The biaxial strain in the (0001) plane required for Ni3SnPbS2 (R-3m) to have a volume per atom of 17.40 Å³, within a tolerance of 0.02 Å³, is found through a series of PET-MAD-S 1.6 calculations in UPET. Calculations are available only at the settings 0, +1, +2 and +3 %.

At +3 %, the initial run gives 17.55 Å³.

It is known that stretching a crystal usually gives it more volume. As the result so far is too high, the search moves to +1 %, where the value is 17.28 Å³.

The last two runs, joined by a straight line, point to roughly +1.9 %. At +2 %, the closest setting that can be used, the result is 17.40 Å³.

This is within the tolerance, and the search ends after three runs.